# Adjustment of pressure to set the band gap of ScGa3N4 (P-6m2)

This section determines, by PBEsol calculations in ABINIT, the pressure that brings the band gap of ScGa3N4 (P-6m2) to 1.111 eV within 0.010 eV. Structures: relaxed with PBE prior to these calculations. Calculations are available only at the following settings: 0, 1.5, 3, 4.5 and 6 GPa.

Starting at 3 GPa, the result is 0.980 eV.

The value falls short of the target, and the direction of the dependence is not yet known. A second run at 0 GPa gives 0.827 eV.

The linear estimate based on the last two runs is 5.6 GPa. At 6 GPa, the nearest setting available, the result is 1.107 eV.

The deviation from 1.111 eV is within the tolerance. The search is complete after three runs.